Here the question is at what biaxial strain in the (100) plane the band gap of HfO2 (C2/m) comes to 5.57 eV within 0.02 eV, and it is answered by r2SCAN calculations run in VASP 6.6.1. Only the settings -1.6, -0.8, 0, +0.8 and +1.6 % were accessible in the calculations.

Starting at 0 %, the calculation yields 5.50 eV.

A second run at −0.8 % is needed, since the first value lies below the target and says nothing about the direction. It returns 5.57 eV.

This lies within the tolerance, so the search ends here.